### Screening films with (010) faces for a target minimum direct gap

The task is to find, among 11 films with (010) faces, a crystal whose minimum direct gap is 1.6 eV to within 0.1 eV. The minimum direct gap is computed with PBE in the unnamed plane-wave code, one crystal after another. Earlier calculations give the mean nearest-neighbour distance of each candidate, as listed in the table below.

| candidate | crystal structure | film | mean nearest-neighbour distance (Å) |
|---|---|---|---|
| Mg2ZnCdO4(010) | Cm | 5.1 Å | 1.95 |
| Sn3PbO8(010) | Cmmm | 6.9 Å | 2.05 |
| Al2Ga2AsP3(010) | Cm | 9.8 Å | 2.37 |
| SiGe2Pb(010) | Cm | 4.2 Å | 2.49 |
| Pt3Te4Se2(010) | Cm | 4.0 Å | 2.50 |
| Mg3Zn2O5(010) | Immm | 6.4 Å | 2.12 |
| CdHg4TeSe4(010) | Imm2 | 4.5 Å | 2.64 |
| ScAlGaN3(010) | C2/c | 9.3 Å | 2.04 |
| MgGeP2(010) | Pna2_1 | 4.1 Å | 2.30 |
| AlBN2(010) | Pmc2_1 | 15.1 Å | 1.66 |
| Al2GaAs2P(010) | Cm | 10.0 Å | 2.40 |

In earlier work on films with (010) faces, crystals with a larger mean nearest-neighbour distance mostly had a smaller minimum direct gap. We rely on this trend, within films with (010) faces, to pick the next candidate.

Starting with CdHg4TeSe4(010), we find a minimum direct gap of 1.0 eV.

The result is below target, so Al2Ga2AsP3(010), with a smaller mean nearest-neighbour distance of 2.37 Å, is next. It gives 1.3 eV.

A linear estimate from the last two points suggests a mean nearest-neighbour distance near 2.10 Å. The closest remaining candidate is Mg3Zn2O5(010), at 2.12 Å, which gives 2.3 eV.

The linear estimate through the last two points is a mean nearest-neighbour distance of about 2.29 Å. We calculate MgGeP2(010), whose mean nearest-neighbour distance of 2.30 Å is closest, and get 1.6 eV.

The search ends here, since this is the crystal we wanted.